The aim is to find the strain along [0001] under uniaxial stress at which the volume per atom of Mg2ZnO3 (P-3m1) equals 9.687 Å³, within a tolerance of 0.007 Å³. The calculations use SevenNet-0 in SevenNet 0.13.0. The set of settings at which calculations were possible is limited to -3, -2, -1 and 0 %.

The starting point is -1 %, for which the calculation returns 9.781 Å³.

Given that the present result is too high, and given that stretching a crystal usually gives it more volume, the appropriate next setting is -2 %. It gives 9.732 Å³.

The last two results, joined by a straight line, indicate a setting of about -2.9 %. The next run uses the closest available value, -3 %, and gives 9.684 Å³.

Since this agrees with the target of 9.687 Å³ to within the tolerance, the search concludes after three runs.